It was to be determined at which strain along [001] under uniaxial stress the minimum direct gap of Si7Ge (Amm2) comes to 0.792 eV within 0.005 eV. Calculations were performed with PySCF at the WC level. All structures had been relaxed previously, using PBEsol. Only the settings -0.5, 0, +0.5 and +1 % can be used for the runs.

Initially, 0 % was used, and 0.758 eV was obtained. The first value lies below the target. To establish which way to proceed, a second run was carried out at −0.5 %. The result was 0.697 eV. A straight line through the last two runs reaches the target at about +0.28 %. The nearest available setting, +0.5 %, was used next and gave 0.777 eV.

The previous change proved too small. Proceeding in the same direction, a run at +1 % was carried out and yielded 0.795 eV. This lies within the tolerance, and the search is ended. An exact value of 0.792 eV would, by interpolation between the runs, correspond to about +0.917 %.